## The density of Ru4Si3Ge (R3) as a function of strain along [0001] under uniaxial stress: work so far

Using MACE-MPA-0 in MACE 0.3.16, we search for the strain along [0001] under uniaxial stress that brings the density of Ru4Si3Ge (R3) to 8.330 g/cm³, accepting any result within 0.010 g/cm³. The setup allows runs at 0, +1.5, +3 and +4.5 % only, and nothing in between.

At 0 %, the starting point, the result is 8.592 g/cm³. Our current value was too high. Physics helps here: stretching a crystal usually lowers its density. That fixes the side of the next setting, +1.5 %, and the run there gave 8.507 g/cm³.

A straight line through the last two runs reaches the target at about +4.6 %. The nearest setting available is +4.5 %, and it gives 8.331 g/cm³. This lies close enough to the target value of 8.330 g/cm³, so no further runs are needed.